Determination of the thickness of a film with (11-20) faces at which Al2AsP (R3m) reaches a target band gap

Objective: find the thickness of a film with (11-20) faces at which the band gap of Al2AsP (R3m) reaches 1.03 eV within 0.01 eV. Each run is a vdW-DF-cx calculation in SIESTA. Prior to these calculations, all structures were relaxed with PBEsol. Runs are available only at the following settings: 3.9, 7.9, 11.8 and 15.8 Å.

Run 1, at 11.8 Å: 1.06 eV.

This is above the target. One run does not show in which direction to move, so a second run is made at 15.8 Å. It gives 1.04 eV. This value lies within the tolerance around the target of 1.03 eV, so the search stops here.